**Density of La2O3 (P6/mmm) as a function of biaxial strain in the (0001) plane**

Goal of this search: a density of 4.83 g/cm³ for La2O3 (P6/mmm), with a tolerance of 0.02 g/cm³. The setting varied is biaxial strain in the (0001) plane. Calculations use r2SCAN in VASP. Only a limited set of settings is available. It consists of -2, -1, 0, +1 and +2 %.

At 0 %, the first run gives 4.74 g/cm³. Our value is too low. Because stretching a crystal usually lowers its density, the search moves toward -1 %. That run gives 4.82 g/cm³. Close enough. The target of 4.83 g/cm³ is reached, and the search ends after two runs.